I went looking among 16 crystals of three elements for one with an effective hole mass of 0.309 mₑ (tolerance 0.060 mₑ), running GPAW 26.7.0 with GLLB-SC on one candidate after another. All structures had been relaxed with PBE first, and I used them as they were. For each candidate, the band gap is known from calculations done before:

| candidate | structure | band gap (eV) |
|---|---|---|
| KNa2S3 | Amm2 | 2.660 |
| PbZrO3 | Amm2 | 4.817 |
| Mg3Te2Se | P6_3mc | 3.858 |
| GePSe3 | P2_1/c | 2.578 |
| CdPbTe2 | R3m | 1.711 |
| MgZnO2 | Cm | 4.151 |
| Al2GaSb3 | P3m1 | 0.801 |
| Zn3SeS2 | P3m1 | 2.560 |
| Mg5ZnSe6 | R3 | 4.229 |
| CdPbSe2 | R3m | 2.069 |
| Al2GaP3 | Cc | 2.811 |
| KInTe2 | I4/mcm | 1.912 |
| ZnSn5Se6 | R3 | 0.513 |
| ZrSn3S8 | R-3m | 1.709 |
| AlBiO3 | R3m | 5.011 |
| ZnGeO3 | R3c | 2.956 |

Among crystals of three elements, a larger band gap has mostly gone with a larger effective hole mass in earlier results. I let that steer which candidate to try.

First up was Mg5ZnSe6, at 0.619 mₑ. That was too high. I tried Mg3Te2Se next, with a band gap of 3.858 eV, which is smaller, and found 0.718 mₑ. This didn't follow the rule: Mg3Te2Se took me further from the target. Evidently band gap doesn't decide everything, so I continued. Being above the target, this calls for a candidate with a smaller band gap. ZnGeO3, at 2.956 eV, gives 3.155 mₑ. ZnGeO3 went the wrong way, contrary to what I expected from its band gap. So band gap is only part of the picture, and I continued. Since the result lies above the target, we turn to a crystal with a smaller band gap, namely ZnSn5Se6 at 0.513 eV. It gives 0.301 mₑ. So this is the crystal I was looking for, and I stopped after four runs.